A target volume per atom among crystals of two elements

Goal: a volume per atom of 14.9 Å³ (tolerance 0.9 Å³) among 12 crystals of two elements. Method: HSE06 in VASP, one candidate per run. For every candidate, the mean atomic mass was known beforehand. It is listed below.

| candidate | structure | mean atomic mass (u) |
|---|---|---|
| BiSb | R3m | 165 |
| Al3W | I4/mmm | 66 |
| CdS | zinc blende | 72 |
| Si3N4 | P31c | 20 |
| GaSb | wurtzite | 96 |
| TiO2 | P6_3/mmc | 27 |
| BiTe | rock salt | 168 |
| BP | zinc blende | 21 |
| NiSi2 | fluorite | 38 |
| LaN | rock salt | 76 |
| Nb3Pt | Pm-3n | 118 |
| NbN | WC type | 53 |

Among crystals of two elements, earlier results indicate that a higher mean atomic mass usually comes with a larger volume per atom. This tells me which candidate to try.

I began with BiSb, whose volume per atom I calculated as 33.2 Å³.

The result is above the target. Next came Al3W, with a lower mean atomic mass of 66 u, which gave 14.9 Å³.

That matches the target of 14.9 Å³ within the tolerance, so this is the crystal I was after.